The pressure that gives YZn (CsCl type) a chosen density

Task: find the pressure at which the density of YZn (CsCl type) reaches 6.102 g/cm³, within 0.030 g/cm³. Calculations with PET-OMat-S in UPET 0.3.1 answer this. At 0, 2, 4 and 6 GPa a run is possible, and at no other setting.

Starting at 0 GPa yields 5.588 g/cm³. Because pressure raises the density, a value that is too low calls for a move toward 4 GPa. There the result is 5.956 g/cm³. The last two results, joined by a straight line, point to about 5.6 GPa. At 6 GPa, the closest setting, the value is 6.114 g/cm³. This lies within the tolerance. Done in three runs.